Target: a longitudinal speed of sound of 3.9 km/s, within 0.2 km/s, among 11 crystals that contain magnesium. Candidates were calculated one by one with r2SCAN in the unnamed code. For each candidate, the mean nearest-neighbour distance from earlier calculations is as follows:

```
candidate    structure  mean nearest-neighbour distance (Å)
MgNi5Te6         P-31m                                 2.68
MgHf2ZnO6           R3                                 2.03
MgAg2      cubic Laves                                 2.89
MgIn4HgS8        F-43m                                 2.55
Ba2MgTeO6        Fm-3m                                 2.15
MgZnSi2O6           R3                                 1.81
MgZnSn2O6           R3                                 2.03
MgSe         rock salt                                 2.74
Mg3TeS2           P3m1                                 2.50
Mg2SiSnO6           R3                                 1.88
Mg2HgSeS2           Cm                                 2.49
```

For crystals that contain magnesium, earlier results show that a larger mean nearest-neighbour distance mostly goes with a lower longitudinal speed of sound. The choice of candidate follows this. We began with Ba2MgTeO6, which gives 6.0 km/s. The value is too high, so the next candidate, MgSe, has a larger mean nearest-neighbour distance (2.74 Å). It yields 5.5 km/s. That is too high, so next is a crystal with a larger mean nearest-neighbour distance: MgAg2, at 2.89 Å. It gives 4.1 km/s. MgAg2 meets the target with 4.1 km/s, after three runs.